## Screening crystals that contain antimony by minimum direct gap

The question is which of 15 crystals that contain antimony comes within 0.100 eV of a minimum direct gap of 0.551 eV. Calculations with PBE in GPAW 26.7.0 check one candidate at a time. Structure relaxation precedes these calculations and uses r2SCAN. Already known for each candidate is the mean atomic mass, listed here:

| candidate | mean atomic mass (u) |
|---|---|
| TaNbSb2O10 (Pm) | 48.4 |
| AlGa2SbAs2 (I-4m2) | 73.0 |
| BSbO4 (P3_121) | 32.8 |
| MgSb2O6 (P4_2/mnm) | 40.4 |
| AlSb (zinc blende) | 74.4 |
| Cs2AgSbCl6 (Fm-3m) | 70.8 |
| GaAlSb2 (Pmc2_1) | 85.1 |
| Bi5Sb3Se12 (Pm) | 117.9 |
| K2CuSbBr6 (Fm-3m) | 74.3 |
| CsSbF6 (R-3) | 46.1 |
| AlSb (wurtzite) | 74.4 |
| Na3SbO4 (P-43n) | 31.8 |
| Bi5Sb3Te12 (Pm) | 147.1 |
| NaSbO3 (R-3) | 38.5 |
| Bi5Sb3S12 (Pm) | 89.7 |

In crystals that contain antimony, a higher mean atomic mass usually comes with a smaller minimum direct gap, according to earlier results. The search relies on this.

1. The search begins with TaNbSb2O10, whose minimum direct gap is 2.218 eV.
2. That is too high, so the next candidate has a higher mean atomic mass: GaAlSb2, at 85.1 u. It gives 0.545 eV.

This crystal is the one the search looks for, and the search ends after two runs.